**Finding a target volume per atom among crystals of space group R-3**

The task: find, among 9 crystals of space group R-3, a crystal whose volume per atom is 12.36 Å³, within 0.30 Å³. Each candidate gets its own PBE calculation in VASP.

The mean atomic mass is known for all candidates. The table collects it.

```
candidate  mean atomic mass (u)
CaTiO3                     27.2
La2TiSnO6                  54.0
AlCuC2O6                   21.1
LiCuPO4                    23.6
Li2PtOsO6                  49.5
La2ZnNiO6                  49.8
CaLi3MnP3                  26.1
La2GaFeO6                  49.9
CoMo6Se8                   84.4
```

Among crystals of space group R-3, a higher mean atomic mass mostly goes with a larger volume per atom, according to earlier results. This guides our next pick.

1. Our first choice, CoMo6Se8, yields 20.05 Å³.
2. We need a lower value, so we choose Li2PtOsO6, with a lower mean atomic mass of 49.5 u. Its result is 10.17 Å³.
3. A linear estimate from the last two results points to a mean atomic mass of about 57.2 u. We take La2TiSnO6, at 54.0 u the closest remaining candidate, and obtain 14.85 Å³.
4. The last two results, on a straight line, place the target at a mean atomic mass near 51.6 u. La2GaFeO6 lies closest with 49.9 u and gives 12.34 Å³.

After four runs, La2GaFeO6 reaches 12.34 Å³ and meets the target.